Control of band gap in GeSnO4 (Cmmm) by strain along [001] under uniaxial stress

This section searches for the strain along [001] under uniaxial stress that gives GeSnO4 (Cmmm) a band gap of 0.94 eV, with a tolerance of 0.02 eV. All runs use PBEsol, as implemented in VASP 6.6.1. The available settings are limited to -3, -1.5, 0, +1.5 and +3 %.

A first calculation at -3 % gives 1.15 eV. The value from the first run, at the end of the range, is too high. The search therefore continues on the one remaining side with 0 %, which yields 0.93 eV. This meets the target of 0.94 eV within the tolerance, and no further runs are needed. By interpolation, the setting for exactly 0.94 eV is about -0.14 %.